**Adjusting the mean nearest-neighbour distance of K2PtBr4 (P4/mmm) by biaxial strain in the (001) plane**

The aim is to find the biaxial strain in the (001) plane at which the mean nearest-neighbour distance of K2PtBr4 (P4/mmm) reaches 2.728 Å, within 0.001 Å. This is determined by calculations with PBEsol in CP2K. The set of admissible settings is restricted to -2, -1, 0, +1 and +2 %.

A first calculation is carried out at 0 %. It gives 2.720 Å. With the value too low, the relation that stretching a crystal usually moves its atoms apart determines the side on which to continue. The run at +1 % returns 2.725 Å. From the last two points, a linear estimate puts the target at roughly +1.6 %. Using +2 %, the nearest available setting, the calculation gives 2.730 Å. Since +1 % and +2 % are neighbours and their results fall on either side of 2.728 Å without meeting the tolerance, no further setting remains to be tried. Of the two, +2 % comes closest, with 2.730 Å. Interpolating linearly gives an estimate of about +1.6 %.

The following table records every run described above, in the order of execution.

| strain (%) | mean nearest-neighbour distance (Å) |
|---|---|
| 0 | 2.720 |
| 1 | 2.725 |
| 2 | 2.730 |